Calculations with VASP 6.6.1 at the SCAN+rVV10 level are applied to 11 crystals that contain nitrogen, one at a time, to find a crystal whose minimum direct gap is 2.338 eV within 0.200 eV. For all candidates the mean atomic mass is available in advance, as the following table shows.

```json
[
  {"candidate": "AlGaIn4N6 (P3m1)", "mean atomic mass (u)": 53},
  {"candidate": "ZnCN2 (R-3m)", "mean atomic mass (u)": 26},
  {"candidate": "MgCN2 (R-3m)", "mean atomic mass (u)": 16},
  {"candidate": "MgHfN2 (I4_1/amd)", "mean atomic mass (u)": 58},
  {"candidate": "Y2CN2O2 (P-3m1)", "mean atomic mass (u)": 36},
  {"candidate": "Hf2CN4 (P-3m1)", "mean atomic mass (u)": 61},
  {"candidate": "MgHfN2 (P3m1)", "mean atomic mass (u)": 58},
  {"candidate": "HfCdN2 (P3m1)", "mean atomic mass (u)": 80},
  {"candidate": "AlN (rock salt)", "mean atomic mass (u)": 20},
  {"candidate": "GaN (wurtzite)", "mean atomic mass (u)": 42},
  {"candidate": "Zr2N2O (I4/mmm)", "mean atomic mass (u)": 45}
]
```

Earlier results for crystals that contain nitrogen point to a common trend: where the mean atomic mass is higher, the minimum direct gap is mostly smaller. This relation guided the choice of candidates.

The search starts with AlGaIn4N6, for which the calculation gives 0.542 eV. Too low a result leads next to Y2CN2O2, whose mean atomic mass of 36 u is lower, and the calculation gives 4.196 eV. On a linear estimate from the two latest results, the target corresponds to a mean atomic mass of roughly 45 u, so Zr2N2O (45 u), the closest of those left, is calculated next and yields 2.378 eV. This value matches the target of 2.338 eV within the tolerance, so this crystal is the one sought.